## Exercise: the pressure that gives BiFeO3 (R3c) a chosen volume per atom

Problem: for BiFeO3 (R3c), which pressure brings the volume per atom to 11.676 Å³ within 0.040 Å³? Each trial is an r2SCAN calculation in VASP 6.6.1. Only the settings 0, 2, 4 and 8 GPa can be used for runs.

We begin at 0 GPa and obtain 12.415 Å³. So far the result is too high, and pressure lowers the volume per atom. This points to 4 GPa, which gives 12.021 Å³. The last two runs, joined by a straight line, meet the target at about 7.5 GPa. At 8 GPa, the nearest setting, the result is 11.702 Å³. The result meets the target 11.676 Å³ within the tolerance, so no further run is needed.